The question addressed here is what biaxial strain in the (001) plane gives CuBSe2 (I-42d) a minimum direct gap of 2.65 eV, allowing a deviation of 0.01 eV. It is answered by calculations with HSE12 in VASP. Structural relaxation was carried out beforehand with r2SCAN, and the resulting structures were used without further change. Calculations are available only at 0, +0.5, +1 and +1.5 %.

At 0 %, the initial calculation yields 2.72 eV.

With the first run at the outermost setting and its value too high, only settings on the opposite side are left to consider. The next run, at +1 %, gives 2.65 eV. This agrees with the target of 2.65 eV within the tolerance, and the search ends after two runs.